Out of 16 crystals of two elements, one is sought whose maximum zone-centre phonon frequency without LO shift equals 194.52 cm⁻¹ within 10.00 cm⁻¹. The maximum zone-centre phonon frequency without LO shift is computed candidate by candidate with PET-OMat-S in UPET. Earlier calculations give the mean nearest-neighbour distance of each candidate. The values are listed below.

| candidate | structure | mean nearest-neighbour distance (Å) |
|---|---|---|
| Si9Sn | R3m | 2.3827 |
| Ag3Pd | I4/mmm | 2.8787 |
| CuRu7 | P4/mmm | 2.6215 |
| MnRh | CsCl type | 2.6236 |
| Ba2Ca5 | C2/m | 3.9163 |
| CuRu | Cmmm | 2.5880 |
| TeS3 | Im-3m | 2.7639 |
| Hg3Bi2 | P-3m1 | 3.1215 |
| ThCo2 | P6/mmm | 2.5330 |
| VRu | CsCl type | 2.6031 |
| MgHf | R-3m | 3.0551 |
| CoRh | WC type | 2.5867 |
| AgBi2 | Cmcm | 3.0818 |
| ReW3 | P4/mmm | 2.7438 |
| Cu2C | antifluorite | 2.1534 |
| Ni3Sb4 | C2/m | 2.6027 |

Earlier work on crystals of two elements links the mean nearest-neighbour distance to the maximum zone-centre phonon frequency without LO shift inversely. Where the mean nearest-neighbour distance is larger, the maximum zone-centre phonon frequency without LO shift mostly falls. This guides the selection. For the first candidate, ThCo2, the maximum zone-centre phonon frequency without LO shift is 234.00 cm⁻¹. Too high a value calls for a larger mean nearest-neighbour distance. The candidate ReW3, with 2.7438 Å, is calculated next and gives 201.11 cm⁻¹. This crystal meets the target of 194.52 cm⁻¹ within the tolerance. Two runs were needed in total.